Which of the crystals that contain silver has the wanted maximum zone-centre phonon frequency without LO shift

We search 11 crystals that contain silver for one with a maximum zone-centre phonon frequency without LO shift of 327 cm⁻¹. A deviation of up to 20 cm⁻¹ is accepted. Each candidate is calculated in turn with r2SCAN in the unnamed code.

The mean nearest-neighbour distance of every candidate is known from earlier calculations. It is shown below.

| candidate | structure | mean nearest-neighbour distance (Å) |
|---|---|---|
| K2Ag2GeSe4 | Fddd | 2.63 |
| CuAgSn2 | P-3m1 | 2.69 |
| NaCdAgSiS4 | I-4 | 2.31 |
| NiAgIr2 | P4/mmm | 2.66 |
| AlAgS2 | P6_3/mmc | 2.37 |
| AlGa2Ag3O6 | C2/m | 1.98 |
| LaAgO2 | P6_3/mmc | 2.14 |
| InAg2Au | P-3m1 | 2.89 |
| LaAgO2 | R-3m | 2.14 |
| Cu2AgIr | P4/mmm | 2.60 |
| InAg2Au | P4/mmm | 2.90 |

Earlier results for crystals that contain silver help here. In them, mean nearest-neighbour distance and maximum zone-centre phonon frequency without LO shift mostly move in opposite directions. The choice of candidate follows from this.

We start with NaCdAgSiS4. The calculation gives 517 cm⁻¹.

The value is too high. We therefore choose a crystal with a larger mean nearest-neighbour distance. That crystal is Cu2AgIr, with 2.60 Å. It gives 240 cm⁻¹.

The value lies below the target. So the next candidate should have a smaller mean nearest-neighbour distance. We take AlAgS2, whose mean nearest-neighbour distance is 2.37 Å. The result is 494 cm⁻¹.

The search ends here without a match. The results so far, together with the rule that guided the search, place the wanted mean nearest-neighbour distance between 2.37 Å and 2.60 Å. None of the untried candidates has a mean nearest-neighbour distance in that range. The closest result was that of Cu2AgIr, at 240 cm⁻¹.